This search runs through 11 crystals of space group I-4m2 to find a band gap of 3.67 eV, allowing 0.10 eV. Calculations with optB88-vdW in SIESTA are done for one crystal at a time. The table lists the volume per atom of each candidate, taken from earlier calculations.

```
candidate   volume per atom (Å³)
Ga2InN3                    13.29
Sc2AsPO8                   11.29
In2AgAsTe2                 33.19
PbBi2Te4                   37.61
Zn2HgSe2S                  23.78
SnSb                       30.27
LaTaO4                     16.51
ZrHfO4                     14.40
Cd5TeSe2S2                 29.32
GaInAsP                    25.58
HfTiO4                     12.91
```

Among crystals of space group I-4m2, a larger volume per atom has mostly gone with a smaller band gap in earlier results. The choice of candidates follows this.

The search starts with Ga2InN3, which gives 0.54 eV. The result falls short of the target. The next candidate should have a smaller volume per atom, and Sc2AsPO8, at 11.29 Å³, is chosen. It yields 3.65 eV. The target was 3.67 eV. This crystal meets it within the tolerance, so the search stops here.